## Tuning the lattice parameter c of SnO (P4/nmm) by share of Sn replaced by Ge

Which share of Sn replaced by Ge gives SnO (P4/nmm) a lattice parameter c of 4.6620 Å? The tolerance is 0.0200 Å. Runs with rVV10 in the unnamed plane-wave code settle this. Runs are available only at the following settings: 0, 25, 50, 75 and 100 %.

Starting at 0 % gives a value of 4.9502 Å.

The first setting tried was the outermost one available. The value it produced was too high. Only one direction is left open. The next run uses 50 % and returns 4.7215 Å.

The last step fell short. Going on to 75 % gives 4.6560 Å.

The tolerance is met. The search is complete after three runs.

The exact target of 4.6620 Å corresponds to roughly 72.7 %. This follows from interpolation between the runs.